**Selection of a crystal with a given maximum zone-centre phonon frequency without LO shift from crystals of three elements**

Among 10 crystals of three elements, a crystal with a maximum zone-centre phonon frequency without LO shift of 676.32 cm⁻¹ (tolerance 20.00 cm⁻¹) is sought. Each candidate is calculated separately with SevenNet-0 in SevenNet.

Values of volume per atom for all candidates are available from earlier calculations and are given in the table.

```
candidate	structure	volume per atom (Å³)
CuInS2	P6_3/mmc	23.4
Si8Pb5C	R3m	23.0
CaPt6B2	P6/mmm	16.8
NbWC	P4/nmm	13.1
LiNiO2	P4/mmm	8.5
SiGeSn2	P3m1	28.8
ZrHf3O8	P-4m2	11.4
NbCrC2	R-3m	10.0
SrCd2P2	P-3m1	24.5
Hg2AsF	P3m1	23.8
```

In earlier results for crystals of three elements, crystals with a larger volume per atom mostly had a lower maximum zone-centre phonon frequency without LO shift, and this is used to direct the search.

1. The first candidate is CuInS2. Its maximum zone-centre phonon frequency without LO shift is 406.36 cm⁻¹.
2. Since the value falls short of the target, the search moves to a smaller volume per atom. ZrHf3O8, at 11.4 Å³, gives 637.89 cm⁻¹.
3. Linear estimate: target at volume per atom ≈ 9.4 Å³. Nearest remaining candidate: NbCrC2, volume per atom 10.0 Å³. Result: 658.64 cm⁻¹.

This crystal is the one sought, and the search ends.